## Screening of crystals of space group Pna2_1 for a prescribed volume per atom

Among 10 crystals of space group Pna2_1, one with a volume per atom of 11.40 Å³ within 0.60 Å³ is searched for. Each candidate is calculated in turn with PBE using the unnamed code. Known values of the mean atomic mass for all candidates are as follows.

\begin{tabular}{lr}
\hline
candidate & mean atomic mass (u) \\
\hline
MgGeSb2 & 85.11 \\
LiInSe2 & 69.93 \\
MgGeP2 & 39.72 \\
InCuO2 & 52.59 \\
GaInN2 & 53.14 \\
ZnGeN2 & 41.51 \\
ZnSiN2 & 30.37 \\
ZnSnN2 & 53.03 \\
MgGeAs2 & 61.69 \\
SnSO & 55.59 \\
\hline
\end{tabular}

The choice is guided by a trend seen in earlier results for crystals of space group Pna2_1: the mean atomic mass and the volume per atom mostly rise together.

First, SnSO is calculated. Its volume per atom is 18.39 Å³. Too high. A lower mean atomic mass is chosen next, that of ZnGeN2 (41.51 u), which yields 11.73 Å³. The crystal sought is thus identified after two runs.